Dependence of the strain normal to the plane of Ba2TaAlO6 (P4/mmm) on biaxial strain in the (100) plane

Calculations with PET-OMat-S in UPET 0.3.1 are used to find the biaxial strain in the (100) plane at which Ba2TaAlO6 (P4/mmm) has a strain normal to the plane of -0.647 %, within 0.100 %. Runs are possible only at the following settings: -2, -1, +1 and +2 %.

The initial calculation is performed at -1 % and yields 0.685 %. Because a crystal that is stretched in a plane usually gets thinner across it, and the value so far is too high, the search was moved to +2 %. A value of -1.281 % was found.

A linear estimate from the last two runs places the target at about +1.0 %. The run is made at +1 %, the nearest available setting, and gives -0.659 %. With this, -0.647 % is reached within the tolerance, and no further setting is tried.